## Finding the shear strain between [0001] and [1-100] that gives Ba3ZrTi2O9 (P-3m1) its desired mean nearest-neighbour distance

Calculations with rigid-ion Morse, performed in LAMMPS 22 Jul 2025, are used to locate the shear strain between [0001] and [1-100] at which Ba3ZrTi2O9 (P-3m1) has a mean nearest-neighbour distance of 2.164 Å, within 0.001 Å. Calculations are available only at the following settings: 0, +1.5, +3 and +4.5 %.

An initial run is made at 0 %, and it gives 2.170 Å.

With the extreme setting of the first run giving too high a result, every remaining candidate lay on a single side of it. Of these, +1.5 % was tried next, and the calculation returned 2.164 Å. The result falls within the tolerance, which concludes the search.